Here we search 12 crystals of space group P3m1 for a minimum direct gap of 1.388 eV, to within 0.100 eV. Each candidate is calculated in turn with PBEsol, using the unnamed code.

For every candidate, earlier calculations provide the mean nearest-neighbour distance, listed below.

```
candidate  mean nearest-neighbour distance (Å)
RbGaSbH                                  2.160
TiSiSn2O8                                1.738
TiCdN2                                   2.077
Al4SbAs2P                                2.455
HfCdN2                                   2.165
TaInN2                                   2.008
ZrCdN2                                   2.175
AlGaInAs3                                2.479
HfSi2SnO8                                1.732
YGaInN3                                  2.268
Zn2TeSe                                  2.489
Cd5HgS6                                  2.524
```

Previous results for crystals of space group P3m1 point to a simple pattern. Where the mean nearest-neighbour distance is larger, the minimum direct gap is mostly smaller, and the search follows that. For the first candidate, Cd5HgS6, the calculated minimum direct gap is 0.615 eV. Too low, so the next pick has a smaller mean nearest-neighbour distance. That is YGaInN3, at 2.268 Å, and it comes out at 1.407 eV. This crystal fits the target, and the search ends here.